The bulk modulus of BaAlGeH (P3m1) depends on the biaxial strain in the (0001) plane. We seek the setting that gives 54.1 GPa, within 0.7 GPa, using calculations with PBEsol in Quantum ESPRESSO 7.5. Only the settings -2, -1, 0, +1 and +2 % may be used for runs. Intermediate values are not accessible.

At 0 %, the initial run gives 51.0 GPa. The value falls short of the target, but one run does not tell us which way to proceed. We therefore try +2 %, which gives 44.1 GPa. A straight line through the last two runs reaches the target at about -0.9 %. The nearest available setting is -1 %, which gives 54.4 GPa. This lies within the tolerance of the target, and the search ends here after three runs.